Adjustment of biaxial strain in the (10-10) plane to reach the required volume per atom of CdHgS2 (P3m1)

Target: a volume per atom of 25.55 Å³ for CdHgS2 (P3m1), tolerance 0.06 Å³. Variable: biaxial strain in the (10-10) plane. Calculations: PBE in SIESTA. The accessible settings are limited to -3.6, -2.4, -1.2 and 0 %.

At 0 %, the first result is 25.99 Å³. Status: too high. Because stretching a crystal usually gives it more volume, the search moves to -2.4 %, which yields 25.44 Å³. Results at -2.4 % and 0 % bracket the target. The next run is at -1.2 %, which lies between them, and gives 25.72 Å³. The results for the adjacent settings -2.4 % and -1.2 % enclose 25.55 Å³, yet each lies outside the tolerance. The closest result belongs to -2.4 % and amounts to 25.44 Å³. Joining the two results by a straight line gives an estimate of about -1.9 % for the target.